### Search among crystals that contain calcium for a crystal with a given effective electron mass

Candidates from 9 crystals that contain calcium are calculated one by one with PBE in PySCF 2.15.1 until one has an effective electron mass of 0.229 mₑ within 0.020 mₑ. Before the calculations, each structure was relaxed with PBEsol. From earlier calculations, the candidates have the following band gaps.

| candidate | structure | band gap (eV) |
|---|---|---|
| CaCl2 | Pnnm | 5.405 |
| CaBr2 | Pnnm | 4.614 |
| Ca3PH3 | Pm-3m | 2.210 |
| Ca3AsN | Pm-3m | 0.632 |
| Ca3PF3 | Pm-3m | 2.275 |
| CaCdF4 | Cmmm | 4.546 |
| CaI2 | Pnnm | 3.357 |
| Ca2TiSnO6 | Pmm2 | 2.736 |
| Ca3PCl3 | Pm-3m | 1.826 |

Earlier results for crystals that contain calcium show that those with a larger band gap mostly have a larger effective electron mass, which guides the choice.

The first candidate, Ca3PF3, gives 0.596 mₑ. This is too high, so a crystal with a smaller band gap follows: Ca3AsN (0.632 eV), which gives 0.239 mₑ. This is the crystal sought, and the search ends.